Candidates among films that contain tellurium with a prescribed net spin moment per atom

Which of 9 films that contain tellurium has a net spin moment per atom of 1.66 μB, within 0.07 μB? The net spin moment per atom is calculated for one candidate at a time, with PBE in GPAW.

The following table lists the candidates together with their mean nearest-neighbour distance, taken from earlier calculations.

| candidate | crystal structure | film | mean nearest-neighbour distance (Å) |
|---|---|---|---|
| Mn3P2Te(001) | – | 9 Å, Te at the surface | 2.34 |
| Ce2TeO2(101) | I4/mmm | 3.9 Å | 2.40 |
| CrGeTe2(100) | Pnnm | 6.8 Å | 2.74 |
| LaCeTeO2(100) | I4mm | 4.1 Å | 2.44 |
| Fe2TeSe(11-20) | P-6m2 | 6.0 Å | 2.35 |
| MnTe(11-20) | NiAs type | 8.4 Å | 2.76 |
| MnCrTe2(11-20) | R3m | 6.6 Å | 2.66 |
| MnCdTe2(100) | Pmn2_1 | 9.2 Å | 2.72 |
| CrTe(10-10) | NiAs type | 10.7 Å | 2.83 |

For films that contain tellurium, earlier results indicate that the mean nearest-neighbour distance and the net spin moment per atom mostly rise together. Candidates were therefore chosen on this basis.

For the first candidate, LaCeTeO2(100), a value of 0.20 μB is found. Since the value is too low, a candidate with a larger mean nearest-neighbour distance is chosen. MnTe(11-20) (2.76 Å) gives 2.10 μB. A straight line through the last two results puts the target at a mean nearest-neighbour distance of about 2.69 Å. Of the remaining candidates, MnCrTe2(11-20) comes closest (2.66 Å), and it gives 2.08 μB. For the mean nearest-neighbour distance, the data obtained so far and the rule guiding the search place the wanted crystal between 2.44 Å and 2.66 Å. No untried candidate is found in this range, and the search is therefore closed without a match. Across three runs, the result nearest to 1.66 μB was recorded for MnCrTe2(11-20), at 2.08 μB.